At which thickness of a film with (100) faces does the mean nearest-neighbour distance of KLaTiO4 (P4/nmm) come to 2.090 Å, within 0.002 Å? This is determined from r2SCAN calculations carried out in the unnamed plane-wave code. Calculations can be carried out only at 3.8, 5.7, 7.6 and 9.5 Å.

The search begins at 9.5 Å, where the value is 2.105 Å. The search began at an extreme of the available settings. The value obtained there was too high, which leaves only settings on one side. Of these, 5.7 Å is taken next and gives 2.090 Å. This value meets the target of 2.090 Å within the tolerance, and no further run is needed.